Among 12 crystals of space group R3m, we look for one with a minimum direct gap of 3.281 eV, within 0.100 eV. The minimum direct gap is calculated with PBEsol using the unnamed plane-wave code, for one candidate after another.

The table below lists the volume per atom of each candidate, taken from earlier calculations.

| candidate | volume per atom (Å³) |
|---|---|
| Al4HgAs4Se | 23.803 |
| MgS | 22.564 |
| Al2In3As5 | 25.964 |
| LiCSN | 20.363 |
| Cd2Pb2TeS3 | 31.754 |
| Al3GaInP5 | 21.327 |
| Al4SbAsP2 | 23.036 |
| CaAsCN | 20.445 |
| Si4GeC5 | 10.643 |
| Si2C3 | 9.690 |
| YSc2In2N5 | 12.324 |
| Mg4CdS5 | 22.990 |

For crystals of space group R3m, a larger volume per atom has mostly gone together with a smaller minimum direct gap in earlier results. We use this to decide which candidate to try.

1. First we calculate LiCSN and obtain 4.802 eV.
2. This is above the target. A larger volume per atom should help. Al2In3As5 has a volume per atom of 25.964 Å³, and its result is 0.205 eV.
3. A linear estimate from the two most recent results suggests a volume per atom of roughly 22.216 Å³. The closest candidate left is MgS, at 22.564 Å³, which yields 3.316 eV.

Since the result lies within the tolerance of the target, this is the crystal we were searching for.